The electron affinity of films that contain aluminium and the search for a target value

Which of 12 films that contain aluminium has an electron affinity of 3.53 eV, within 0.05 eV? To answer this, the electron affinity was calculated one candidate at a time using r2SCAN in VASP 6.6.1. All calculations were done on structures that had previously been relaxed with PBE.

For each of the candidates, the band gap had already been calculated previously, and the values are listed below.

```
candidate	crystal structure	film	band gap (eV)
AlGa2InP4(010)	Cm	9.9 Å	1.806
Sc2Al5Ga3N10(11-20)	–	8 Å, Sc at the surface	2.672
Al2AsP(11-20)	R3m	11.9 Å	1.440
AlGa2SbAs2(100)	I-4m2	8.4 Å	1.056
Al3Sb2P(100)	I-4m2	10.6 Å	0.646
Al2InSb2As(11-20)	P3m1	6.6 Å	0.444
Al2Ga2InAs5(11-20)	R3m	6.2 Å	0.626
InAlN2(11-20)	P3m1	8.3 Å	1.280
AlGaSbP(11-20)	R3m	8.3 Å	1.188
Al2CS(11-20)	R3m	8.6 Å	0.876
AlGa2B2P5(11-20)	R3m	7.2 Å	1.182
AlGa2In3N6(10-10)	P31m	5.1 Å	0.860
```

Earlier results for films that contain aluminium show that those with a larger band gap mostly have a smaller electron affinity, and this trend was used to guide the choice of candidates.

The first candidate is Al2AsP(11-20), whose electron affinity comes out as 4.33 eV.

The value is above the target, so the search moves to a candidate with a larger band gap. This is AlGa2InP4(010), whose band gap is 1.806 eV, and it gives 3.88 eV.

Since the result is too high, I chose a crystal with a larger band gap next, namely Sc2Al5Ga3N10(11-20) (2.672 eV), and it gives 1.80 eV.

Over three runs, no crystal with the desired properties turned up. According to the guiding rule and the values computed along the way, the band gap of the wanted crystal ought to lie between 1.806 eV and 2.672 eV, but none of the remaining candidates does. The nearest value we reached was AlGa2InP4(010)'s, at 3.88 eV.